Searching crystals that contain nitrogen for a wanted effective hole mass

Using r2SCAN in VASP, I compute the effective hole mass of one candidate after another among 13 crystals that contain nitrogen until one is at 0.40 mₑ to within 0.08 mₑ. Listing the minimum direct gap of each candidate, taken from calculations done before:

| candidate | minimum direct gap (eV) |
|---|---|
| Ca3BBr3N2 (R32) | 3.8 |
| YGaN2 (R-3m) | 2.4 |
| Mg2PN3 (Cmc2_1) | 5.1 |
| Al2GaPN2 (Cm) | 0.5 |
| Zn2AlPN4 (I-4) | 4.0 |
| Si2N2O (Cmc2_1) | 5.6 |
| Y3Al2BN6 (P3m1) | 2.3 |
| AlGa2N3 (Immm) | 2.0 |
| ZnAl2SnN4 (Pm) | 1.2 |
| AlGaIn2N4 (I-4) | 1.4 |
| CaTiN2 (I-42d) | 3.1 |
| MgAl2N2F2 (F-43m) | 1.6 |
| Ge2N2O (Cmc2_1) | 3.5 |

For crystals that contain nitrogen, earlier results suggest that when the minimum direct gap is larger, the effective hole mass is mostly larger as well. That guides my next pick.

1. For CaTiN2, the first candidate, the result is 1.18 mₑ.
2. That is too high, so next is a crystal with a smaller minimum direct gap: MgAl2N2F2, at 1.6 eV. It gives 0.86 mₑ.
3. Too high. I moved to Al2GaPN2, whose minimum direct gap is smaller (0.5 eV), and got 0.39 mₑ.

That matches 0.40 mₑ within tolerance, so I have my crystal.